**The biaxial strain in its plane required for a set film height in MgCdCl4 (single layer)**

Which biaxial strain in its plane gives MgCdCl4 (single layer) a film height of 2.99 Å, to within 0.01 Å? Calculations with PBEsol in SIESTA 5.4.2 are used to find out. Consider only -0.75, 0, +0.75 and +1.5 %, since runs at any other setting are not possible here.

Start with 0 %. The result is 2.96 Å.

This is too low. One run does not show which direction raises the value, so a second run is made at +0.75 %. It gives 2.93 Å.

A straight line through the last two runs reaches the target at about -0.75 %. The nearest available setting is -0.75 %, which gives 2.99 Å.

The tolerance is satisfied, and the search is complete.